Exercise: at which pressure does the lattice parameter a of BaS (rock salt) reach 6.252 Å, within 0.010 Å? We answer this with MACE-MPA-0 calculations in MACE. Consider only 0, 2, 4 and 6 GPa, since runs at any other setting are not possible here.

Start with 0 GPa. The result is 6.463 Å. The value so far is too high. Since pressure usually shortens the lattice parameters, the next setting is 2 GPa. It gives 6.373 Å. A straight line through the last two runs reaches the target at about 4.7 GPa. The nearest available setting is 4 GPa, which gives 6.296 Å. The line through the two most recent results meets the target at roughly 5.1 GPa. Rounded to an available setting, this is 6 GPa, giving 6.228 Å. No available setting meets the tolerance. The target 6.252 Å falls between the results for 4 GPa and 6 GPa, which are adjacent settings. The closest result is 6.228 Å, at 6 GPa. A straight line between the two results gives about 5.3 GPa for the target.

The following table lists each run in turn, from first to last.

| pressure (GPa) | a (Å) |
|---|---|
| 0 | 6.463 |
| 2 | 6.373 |
| 4 | 6.296 |
| 6 | 6.228 |